### Locating a crystal with a set Debye temperature among crystals of four elements

The Debye temperature of 12 crystals of four elements is calculated one candidate at a time, with MACE-MPA-0 in MACE 0.3.16, until one reaches 317.8 K within 10.0 K.

The mean nearest-neighbour distance of each candidate, known from earlier calculations, is listed below.

| candidate | structure | mean nearest-neighbour distance (Å) |
|---|---|---|
| ZrHf2C2N | P-3m1 | 2.289 |
| Al4GaAs3P2 | I-4m2 | 2.431 |
| HfZn4SiO8 | I-4 | 1.851 |
| NiPd2RuSi8 | Cm | 2.400 |
| Ba2TiPbO6 | P4mm | 2.171 |
| CsPbBrCl2 | P4/mmm | 3.138 |
| CsAlSO | Imma | 2.295 |
| GaInAg2O4 | C2/m | 2.079 |
| Li2MnSnS4 | I-42m | 2.424 |
| GaInSbP | Pmm2 | 2.546 |
| LaInRh2Sn | I4mm | 2.759 |
| LaAl2BiO6 | R3 | 2.021 |

Earlier results for crystals of four elements show that a larger mean nearest-neighbour distance mostly goes with a lower Debye temperature. This guides the choice of candidates.

GaInAg2O4 is calculated first and gives 338.3 K. This is too high, so the next candidate has a larger mean nearest-neighbour distance: Ba2TiPbO6, with 2.171 Å. It gives 396.0 K. Contrary to the rule of thumb, the result for Ba2TiPbO6 moved away from the target, which shows that mean nearest-neighbour distance is not all that counts. We are above the target. We therefore move to a larger mean nearest-neighbour distance. The candidate NiPd2RuSi8 has 2.400 Å and gives 248.0 K. Following a linear estimate, the target should lie at a mean nearest-neighbour distance of about 2.292 Å. No remaining crystal is closer to this than ZrHf2C2N, at 2.289 Å. Its result is 588.2 K. Too high. Next is a crystal with a larger mean nearest-neighbour distance: CsAlSO, at 2.295 Å. It gives 308.9 K. That is close enough to the target, and this crystal is the one looked for.